The question is simple: for which share of Bi replaced by Sb does the lattice parameter c of Bi (R-3m) come to 11.7495 Å, within a margin of 0.0090 Å? Calculations with LDA in CP2K supply the answer. Only certain settings are open to the calculations here, namely 0, 12.5, 50, 87.5 and 100 %.

Starting at 100 %, we obtain 11.1944 Å.

The search began at an extreme setting, and the result came out too low. That leaves settings on one side only. Trying 87.5 % next gives 11.3063 Å.

On a straight line through the last two points, the target falls at about 38 %. The closest setting we can use is 50 %, and it yields 11.5040 Å.

A linear estimate from the last two runs points to roughly 3 %, so the next run is at 0 %, the nearest available, giving 11.7757 Å.

With the target caught between the runs at 0 % and 50 %, the natural next step is 12.5 %, between the two, which yields 11.7293 Å.

No setting meets the target of 11.7495 Å. It lies between the values for the adjacent settings 0 % and 12.5 %, and both fall outside the tolerance. 12.5 % comes closest, with 11.7293 Å. A simple linear interpolation puts the crossing point at around 7 %.